Finding the thickness of a hydrogen-capped film with (11-20) faces that gives SiGe (R-3m) a chosen ionisation energy

We want to know at which thickness of a hydrogen-capped film with (11-20) faces the ionisation energy of SiGe (R-3m) comes to 5.058 eV, allowing a deviation of 0.020 eV. Calculations with PBE in Quantum ESPRESSO 7.5 give the answer. You may choose only among 4, 6, 7.9 and 9.9 Å, since no other settings can be run.

A first calculation at 7.9 Å yields 4.641 eV.

This is too low, and a single run does not show which way to go. So a second run is made at 4 Å. It gives 5.048 eV. That is close enough to 5.058 eV, and no further runs are needed.